The task is to pick out, among 14 crystals that contain lead, one with a mean nearest-neighbour distance of 2.64 Å, within 0.03 Å. Each candidate is calculated in turn with PBE in VASP 6.6.1. What is known beforehand is the mean atomic mass of each crystal, listed in the table below.

| candidate | mean atomic mass (u) |
|---|---|
| Hg3PbTe2Se2 (Pm) | 153 |
| Cd2PbSe2S (Imm2) | 104 |
| K2Na2Pb2PN3 (Fmm2) | 61 |
| CaCd2PbO4 (P4/mmm) | 67 |
| SiGe2PbS5 (Cm) | 60 |
| SrPbS2O8 (Pmc2_1) | 41 |
| Si5Pb (P3m1) | 58 |
| Ti2SiPb (Pmn2_1) | 83 |
| Na2CoPbO4 (C2/m) | 47 |
| Mn2CdFe4Pb (R-3m) | 82 |
| Ba2PbBiO6 (C2/m) | 79 |
| Ca2TiPbO6 (Amm2) | 43 |
| BaPb3Se4 (Pm-3m) | 134 |
| TlPt5Pb (P4/mmm) | 198 |

Among crystals that contain lead, the mean atomic mass and the mean nearest-neighbour distance tend to rise together in earlier results, so a higher mean atomic mass points to a larger mean nearest-neighbour distance. This helps decide where to look.

For Ti2SiPb, the first crystal tried, the result is 2.60 Å.

Since the value is below the target, the search moves to a crystal with a higher mean atomic mass, namely BaPb3Se4 (134 u), which gives 3.17 Å.

The value lies above the target. A lower mean atomic mass is needed, and Cd2PbSe2S, with 104 u, gives 2.66 Å.

With that, the target of 2.64 Å is met within the tolerance, and the search has found its crystal after three runs.